Target: an elastic constant C11 of 329 GPa, within 9 GPa, among 10 crystals of space group R3. Each candidate is calculated separately with PET-OMat-S in UPET. The mean nearest-neighbour distance of each candidate, known from earlier calculations, is listed below.

| candidate | mean nearest-neighbour distance (Å) |
|---|---|
| TiMnAl2O6 | 1.905 |
| TiCr3O6 | 1.994 |
| FeIr3Sn4 | 2.712 |
| YCr2BiO6 | 2.105 |
| CrFe3Si4 | 2.277 |
| MgTiIn2S6 | 2.485 |
| AlGa5N6 | 1.939 |
| Fe4Si3Pb | 2.350 |
| NiRu3Si4 | 2.401 |
| Ge7Sn5 | 2.586 |

Among crystals of space group R3, a larger mean nearest-neighbour distance mostly goes with a lower elastic constant C11, according to earlier results. The choice of the next candidate follows this trend.

Starting with YCr2BiO6 gives 244 GPa. This is too low, so a crystal with a smaller mean nearest-neighbour distance is next: TiMnAl2O6, with a mean nearest-neighbour distance of 1.905 Å. It gives 332 GPa. TiMnAl2O6 gives 332 GPa and so meets the target.